# Sifting through crystals that contain mercury in pursuit of a given band gap

Among 13 crystals that contain mercury, is there one whose band gap comes to 0.89 eV, within 0.07 eV? The band gap of each candidate is worked out in turn, using r2SCAN in GPAW.

Earlier calculations already give the formation energy of each candidate, as the table below shows.

| candidate | structure | formation energy (eV/atom) |
|---|---|---|
| Hg3PtTeSe3 | P4/mmm | -0.04 |
| Cd6HgTe6Se | Cm | -0.54 |
| CdCu4HgSn2Te8 | Amm2 | -0.24 |
| Ga5Hg | P-6m2 | 0.15 |
| ZnCd2HgSe2S2 | Aem2 | -0.67 |
| KHgBr3 | cubic perovskite | -1.20 |
| Mg2Cd2HgTe5 | C2 | -0.69 |
| TiHg | P4/nmm | -0.03 |
| Zn3Cd2HgS6 | P1 | -0.81 |
| CdHg3As8 | C222 | -0.03 |
| Cd3HgSe4 | Pc | -0.63 |
| MgBeHgS3 | P3m1 | -0.93 |
| Hg2Pb2TeSe3 | Fmm2 | -0.29 |

The choice is guided by what earlier results show for crystals that contain mercury: those with a higher formation energy mostly have a smaller band gap.

Beginning with MgBeHgS3, we obtain a band gap of 1.73 eV. The last result is too high. Going to a higher formation energy means Cd6HgTe6Se, with -0.54 eV/atom, and its result is 0.80 eV. A straight line through the last two results puts the target at a formation energy of about -0.58 eV/atom. The nearest of the remaining candidates is Cd3HgSe4, at -0.63 eV/atom, and it gives 0.62 eV. Here the rule of thumb fails: the value for Cd3HgSe4 moves away from the target, so the formation energy cannot be all that matters. The search carries on. Since the value is below the target, a crystal with a lower formation energy comes next. Zn3Cd2HgS6, whose formation energy is -0.81 eV/atom, yields 1.67 eV. Joining the last two results with a straight line gives a formation energy of about -0.68 eV/atom for the target, and among the remaining crystals Mg2Cd2HgTe5 (-0.69 eV/atom) lies nearest. Its result is 1.54 eV. Too high, so we turn to a higher formation energy, choosing ZnCd2HgSe2S2 (-0.67 eV/atom), which gives 0.86 eV. That settles it: this is the crystal that meets the target of 0.89 eV.